Searching crystals of space group Cm for a chosen volume per atom

Here the target is a volume per atom of 15.2 Å³, within 0.7 Å³. There are 10 crystals of space group Cm to choose from. We work through them one at a time with SevenNet-0 in SevenNet 0.13.0.

The mean atomic mass is already known for every candidate. It is listed below.

```
candidate      mean atomic mass (u)
Ag2HgSiTe2SeO                    99
YScAl2N4                         30
Cd5Te3Se2                       110
YScB2N4                          26
Ga4Sb3As                         90
Si7Ge3                           41
Si4C                             25
Al3InBP5                         36
YSc4AlGaN7                       33
YScGa2N4                         41
```

Among crystals of space group Cm, a higher mean atomic mass mostly goes with a larger volume per atom. We use this to choose the next candidate.

Our first choice is Si7Ge3. The calculation gives 21.3 Å³. This is above the target. Next comes Si4C, whose mean atomic mass is lower: 25 u. It gives 15.4 Å³. This is the crystal we were looking for.